For Ta2ZnO6 (C2/m), we search for the pressure that brings the lattice parameter a to 9.42 Å within 0.02 Å. Each run is a PBEsol calculation in VASP 6.6.1. The choice is limited to 0, 5, 10, 15 and 20 GPa. Runs at other settings are not possible.

At 0 GPa, the first calculation gives 9.82 Å. The result so far is too high, and pressure usually shortens the lattice parameters. On that basis the search continues with 5 GPa, which returns 9.71 Å. A straight line through the last two runs reaches the target at about 18.2 GPa. The nearest available setting is 20 GPa, which gives 9.42 Å. That is close enough to the target of 9.42 Å, and the search stops after three runs.